The question is which of 11 crystals that contain gallium has a maximum zone-centre phonon frequency without LO shift of 326.77 cm⁻¹, within 5.00 cm⁻¹. I calculated the maximum zone-centre phonon frequency without LO shift with GFN1-xTB in tblite 0.8.0, one candidate at a time.

From earlier calculations we already know the bulk modulus of every candidate:

```
candidate    structure  bulk modulus (GPa)
Al2Ga3As2P3        R3m               64.77
Ga4SbAs3         P-43m               56.93
Al2Ga4SbP5          Pm               69.33
AlGa2BiP4           Pm               57.05
Al8GaInP10          Cm               69.45
Ga3In3AsP5        P3m1               67.30
Al2Ga2SbP3          Pm               68.79
Ga4SbAsP2           Cm               62.25
Al2Ga2InP5        Imm2               71.41
GaAlAs2          P-4m2               61.79
Ga5SbAs3P           Cm               58.45
```

What helps here is that, in earlier results for crystals that contain gallium, a higher bulk modulus has mostly come with a higher maximum zone-centre phonon frequency without LO shift. So the bulk modulus can guide which one to check.

1. The first calculation is for Ga3In3AsP5. It gives 360.46 cm⁻¹.
2. Since the result is above the target, I picked a crystal with a lower bulk modulus, Al2Ga3As2P3 with 64.77 GPa, and got 417.72 cm⁻¹.
3. Al2Ga3As2P3 went in the opposite direction to what the bulk modulus suggested, so the bulk modulus is only a rough guide. Since the result is above the target, I picked a crystal with a lower bulk modulus, Ga4SbAs3 with 56.93 GPa, and got 215.44 cm⁻¹.
4. A straight-line fit to the last two points suggests a bulk modulus of about 61.24 GPa. That makes GaAlAs2 (61.79 GPa) the best remaining pick, and it comes out at 328.13 cm⁻¹.

It's within the tolerance, so this is the one. Total: four runs.